## Li3BiS3 (R3c): pressure needed for a chosen change in volume per atom

For Li3BiS3 (R3c), the pressure is varied until the change in volume per atom is -24.2 % within 0.7 %. Each run is a PBEsol calculation in GPAW. The settings open to us are limited to 5, 10, 15 and 20 GPa.

Starting at 20 GPa: -27.8 %.

First run at an end of the range: too low. Remaining settings all lie on one side, and 15 GPa is next, with -24.4 %. Close enough to -24.2 %, and the search stops here.